Calculations with PBE, performed in VASP, are used to locate the biaxial strain in the (001) plane at which Gd2CuO4 (I4/mmm) has a density of 7.675 g/cm³, within 0.040 g/cm³. Calculations are available only at the following settings: -3, -1.5, 0, +1.5 and +3 %.

Starting at 0 % gives a value of 8.012 g/cm³. It is well established that stretching a crystal usually lowers its density. As the current result was too high, the setting +1.5 % was the sensible next choice, and it returned 7.833 g/cm³. A linear estimate from the two most recent results points to roughly +2.8 %. The closest setting that can be used is +3 %, and it yields 7.657 g/cm³. With this result inside the tolerance, the search is complete after three runs.